This search looks for the pressure that brings the lattice parameter a of BaTiO3 (R3m) to 5.673 Å. A deviation of up to 0.009 Å is accepted. All runs use PBE in VASP. Calculations could be carried out at 0, 5, 10 and 15 GPa and at no other settings.

A first calculation at 0 GPa returns 5.748 Å.

The result so far is too high. It is known that pressure usually shortens the lattice parameters. The next run therefore uses 10 GPa. It gives 5.609 Å.

By a linear estimate, the target lies at roughly 5.4 GPa. The run is made at 5 GPa, the nearest available setting. It returns 5.670 Å.

The result is within the tolerance. No further runs are needed.